Finding the pressure that gives W2TeSe3 (P3m1) a chosen minimum direct gap

For W2TeSe3 (P3m1), the minimum direct gap depends on the pressure. The search seeks a minimum direct gap of 1.28 eV, within 0.01 eV. The calculations use VASP with rev-vdW-DF2. Calculations are available only at 0, 2, 4 and 8 GPa.

The first run, at 0 GPa, gives 1.13 eV.

A result that is too low at an extreme setting leaves settings on one side only. The search therefore continued with 4 GPa. This run gave 1.26 eV.

The last step went the right way but not far enough. The next run is at 8 GPa, further on. It gives 1.28 eV.

The value is within the tolerance of the target, so the search stopped.